Among 12 oxygen interstitials in crystals that contain tin, one with a defect formation energy of -2.0 eV ± 0.2 eV is sought. Each candidate is calculated in turn, using r2SCAN in the unnamed code. The maximum shift of a host atom of each candidate is known from earlier calculations:

| candidate | crystal structure | defect | max. shift of a host atom (Å) |
|---|---|---|---|
| Si3Ge6Sn | R3m | O interstitial, cell of 31 atoms | 0.4 |
| SiGeSn | P3m1 | O interstitial, cell of 25 atoms | 0.5 |
| Cd6SnO8 | Fm-3m | O interstitial, cell of 31 atoms | 1.1 |
| Si2Ge3Sn | P3m1 | O interstitial, cell of 25 atoms | 0.4 |
| BaSnP2O8 | C2/m | O interstitial, cell of 37 atoms | 1.0 |
| Cu6SnO8 | Fm-3m | O interstitial, cell of 31 atoms | 0.3 |
| Hf2GeSnO8 | Immm | O interstitial, cell of 37 atoms | 0.6 |
| ZnSnAsP | Cc | O interstitial, cell of 33 atoms | 0.5 |
| Si6Ge3Sn | Imm2 | O interstitial, cell of 31 atoms | 0.4 |
| PtSn4 | Ccce | O interstitial, cell of 31 atoms | 0.3 |
| SiGeSn2 | P3m1 | O interstitial, cell of 33 atoms | 0.6 |
| Ga2Ag9Sn | P-3m1 | O interstitial, cell of 37 atoms | 0.6 |

Guide for the choice: in earlier results on oxygen interstitials in crystals that contain tin, those with a larger maximum shift of a host atom mostly had a higher defect formation energy. First candidate: the O interstitial in Si6Ge3Sn. Its defect formation energy is -3.1 eV. That is too low. Next comes a crystal with a larger maximum shift of a host atom: the O interstitial in Hf2GeSnO8, at 0.6 Å. It gives 1.6 eV. Above target. The O interstitial in SiGeSn, whose maximum shift of a host atom is smaller at 0.5 Å, gives -2.1 eV. This crystal satisfies the search for -2.0 eV. Total: three runs.